Target: a volume per atom of 20.04 Å³ for Si (diamond), within 0.04 Å³. Setting to vary: biaxial strain in the (001) plane. Each value is calculated with PBEsol in Quantum ESPRESSO 7.5. Only -1.2, 0, +1.2 and +2.4 % can be used as settings.

Starting at +1.2 % gives 20.32 Å³.
The value so far is too high. Since stretching a crystal usually gives it more volume, the next setting is 0 %. It gives 20.04 Å³.
That is close enough to 20.04 Å³. We stop here.